Among 12 crystals that contain tin, the search looks for one whose Young's modulus comes to 294 GPa, give or take 10 GPa, calculating candidates one by one with PET-OMat-S+D3(BJ) in UPET.

The table below gathers the formation energy of each candidate, taken from earlier calculations.

| candidate | structure | formation energy (eV/atom) |
|---|---|---|
| HfSn3Se4S4 | Pm | −0.6931 |
| HfSn2S6 | R-3 | −0.8724 |
| SiSnC2 | P6_3mc | 0.3560 |
| GeSnS4 | P2/m | −0.4315 |
| Sn3SeS5 | R3 | −0.5161 |
| HfSnS4 | Imma | −1.0657 |
| Cs2SnPbBr6 | P4/m | −1.5302 |
| SnPbCl6 | R3 | −1.3253 |
| Sr2CaGa3Sn3H3 | R3 | −0.4871 |
| ZrSn4S10 | P-3m1 | −0.7722 |
| PtSnSe2S2 | C2/m | −0.4180 |
| Si3SnC4 | P3m1 | 0.0788 |

Past results for crystals that contain tin suggest that a higher formation energy mostly comes with a higher Young's modulus. The search leans on that tendency when picking candidates.

First in line is HfSn2S6, with a calculated Young's modulus of 59 GPa. The result falls short, which calls for a crystal with a higher formation energy. The choice falls on SiSnC2, at 0.3560 eV/atom, and the calculation gives 293 GPa. With that, the target of 294 GPa is met within the tolerance, and the search has found its crystal after two runs.